### Locating a wanted elastic constant C13 among crystals of space group I-4m2 that contain carbon

Among 12 crystals of space group I-4m2 that contain carbon, the search looks for an elastic constant C13 of 43.3 GPa, within 5.0 GPa. Each candidate receives its own calculation with PET-OMAD-S in UPET 0.3.1.

The following table gives the mean nearest-neighbour distance of each candidate from earlier calculations.

| candidate | mean nearest-neighbour distance (Å) |
|---|---|
| TiSi2C3 | 1.9158 |
| Hf2Ti2CN | 2.1480 |
| VWC | 2.0042 |
| Si3Sn2C | 2.2902 |
| Ge3Pb5C2 | 2.5322 |
| VMoC | 1.9912 |
| Ge4SnC | 2.3072 |
| Ge2Pb3C | 2.5485 |
| TiWC | 2.0526 |
| Nb2Ge2SnC | 2.3463 |
| GeSn3C2 | 2.2834 |
| Hf4CN | 2.2129 |

Earlier results for crystals of space group I-4m2 that contain carbon show that those with a larger mean nearest-neighbour distance mostly have a lower elastic constant C13. This guides the choice of candidates. Starting with GeSn3C2, the search obtains 70.5 GPa. That is too high, so the next candidate has a larger mean nearest-neighbour distance: Ge4SnC, with a mean nearest-neighbour distance of 2.3072 Å. It gives 60.3 GPa. Since the value lies above the target, the search picks Nb2Ge2SnC, whose mean nearest-neighbour distance of 2.3463 Å is larger. It gives 96.7 GPa. The step to Nb2Ge2SnC goes the wrong way despite the rule of thumb. The mean nearest-neighbour distance guides the search only roughly. Since the value lies above the target, the search picks Ge2Pb3C, whose mean nearest-neighbour distance of 2.5485 Å is larger. It gives 40.1 GPa. This matches the target of 43.3 GPa, and the search ends after four runs.